Which of the crystals of four elements reaches a given effective hole mass

Using LDA (VWN) in FLEUR, we work through 11 crystals of four elements, one at a time, in search of an effective hole mass of 1.9 mₑ within 0.1 mₑ. For the structures, we rely on a prior relaxation with PBEsol.

Previous calculations already determine the minimum direct gap for every candidate, which the table summarises.

| candidate | structure | minimum direct gap (eV) |
|---|---|---|
| BaAgSF | P4/nmm | 1.4 |
| Ba2ZrPbO6 | P4/mmm | 0.9 |
| BaHfAl2O6 | P4/mmm | 2.5 |
| ScAlGaN3 | P3m1 | 1.9 |
| CdPbSeS | R3m | 0.8 |
| Y2ScInN4 | R3m | 1.4 |
| YScGaN3 | Imm2 | 1.5 |
| LaAlGa2O6 | R3 | 3.2 |
| ScAl2InN4 | R3m | 2.3 |
| ZnCdSeS | Pmm2 | 0.8 |
| Sc2BiIO4 | P4/mmm | 2.1 |

Earlier results establish a rule that holds for crystals of four elements: the minimum direct gap and the effective hole mass mostly rise together. This rule steers the search.

Our first calculation, for ScAl2InN4, gives an effective hole mass of 0.7 mₑ.

This is too low, so we turn to a crystal with a larger minimum direct gap: LaAlGa2O6, with 3.2 eV, which gives 1.9 mₑ.

The result matches the target within the tolerance, which identifies this crystal as the one sought.